Biaxial strain in the (001) plane as a control on the in-plane stress of Al3GaIn2N6 (Cm)

We ask at which biaxial strain in the (001) plane the in-plane stress of Al3GaIn2N6 (Cm) reaches 2.35 GPa, within 0.50 GPa, and answer this with PBEsol calculations in VASP 6.6.1. It should be kept in mind that the calculations were restricted to -1.5, -0.75, +0.75 and +1.5 %.

A first calculation at −1.5 % gives a value of −4.85 GPa. The current value is too low, and the physics offers a clear guide here: more stretching needs more tensile stress. Following this, the search turns to +0.75 %, where the value is 2.27 GPa. The value falls within the tolerance, and the search stops here, having used two runs.